# Which of the gallium-doped crystals has the substitution energy we want

Among 13 gallium-doped crystals, I searched for one with a substitution energy of 0.37 eV, within 0.05 eV. The calculations used LDA in GPAW, one candidate per run.

Each candidate's change in volume per atom is known from earlier calculations, as follows:

```
candidate	crystal structure	defect	change in volume (%)
Si6Ge5C	Cm	Ga-doped, cell of 36 atoms	0.14
Ge	Ia-3	Ga-doped, cell of 32 atoms	-0.32
Si7Ge	R3m	Ga-doped, +1% biaxial strain in the (0001) plane, cell of 32 atoms	0.48
Y2Ti2SiGe	P4mm	Ga-doped, cell of 24 atoms	0.26
Si3Ge	P3m1	Ga-doped, cell of 36 atoms	0.34
SiGe	R-3m	Ga-doped, cell of 28 atoms	0.52
Si3Ge3Sn2	P3m1	Ga-doped, cell of 32 atoms	0.05
SiC	R-3m	Ga-doped, cell of 28 atoms	0.98
SiGe9	R3m	Ga-doped, cell of 30 atoms	0.02
Ge6SnPb	P3m1	Ga-doped, cell of 32 atoms	-0.34
ZnCdSeS	P3m1	Ga-doped, cell of 36 atoms	0.01
InMo3Se3	P6_3/m	Ga-doped, cell of 28 atoms	-1.72
Si2Ge	P3m1	Ga-doped, cell of 24 atoms	0.53
```

The choice was guided by earlier results for gallium-doped crystals. In those, a larger change in volume per atom mostly came with a higher substitution energy.

The search began with Ga-doped Si3Ge3Sn2. That gives −0.20 eV.

The result is below the target. I moved to a crystal with a larger change in volume per atom, Ga-doped SiC with 0.98 %. It comes out at 1.44 eV.

A straight line through the last two points suggests a change in volume per atom of about 0.37 %. So I took Ga-doped Si3Ge, at 0.34 %, the closest remaining match. That gives 0.41 eV.

That matches the target of 0.37 eV. The search ends with this crystal, after three runs.